My aim in this section is to find the strain along [110] under uniaxial stress at which SiO2 (I-42d) attains a band gap of 5.686 eV, to within 0.007 eV. The calculations were done with LDA, using VASP. The geometries come from an earlier relaxation with r2SCAN. The available data are limited to the settings 0, +1, +2 and +3 %.

The run at +3 %, with which I began, gives 5.597 eV. I began at one end of the range of settings, and the result there was too low. All remaining candidates lie on the opposite side, so the second run uses +1 %. It gives 5.674 eV. The direction was right, the distance too small. Going on to 0 %, I find 5.707 eV. I have to conclude that none of the available settings is within the tolerance. The results for the neighbours 0 % and +1 % bracket the target of 5.686 eV. Of these, +1 % comes closest, giving 5.674 eV. A straight line through the two results would meet the target at roughly +0.6 %.